## The search for a specified formation energy among crystals that contain lithium

Using r2SCAN in the unnamed code, we calculate the formation energy of one candidate after another from 8 crystals that contain lithium until one comes within 0.08 eV/atom of -1.06 eV/atom.

The table below lists the volume per atom of each candidate, taken from earlier calculations.

| candidate | volume per atom (Å³) |
|---|---|
| Li4GeCO6 (C2) | 9.76 |
| LiFeAsO4 (Pnma) | 11.10 |
| LiInSeS (I2_12_12_1) | 24.49 |
| LiBiTe2 (R-3m) | 29.93 |
| Na5LiC6 (Imm2) | 16.69 |
| LiIn5Se8 (F-43m) | 26.09 |
| Li2Ta2PbO7 (I4/mmm) | 11.88 |
| LiAu2As2 (I4/mmm) | 20.69 |

Within crystals that contain lithium, earlier calculations suggest that a larger volume per atom usually comes with a higher formation energy. That tendency guides which candidate is tried next.

For the first candidate, Li2Ta2PbO7, the formation energy comes out at -2.65 eV/atom. Since the value falls short of the target, the next candidate should have a larger volume per atom. This is LiInSeS, at 24.49 Å³, which yields -1.10 eV/atom. The result fits the target, so this is the crystal in question. In all, two runs were made.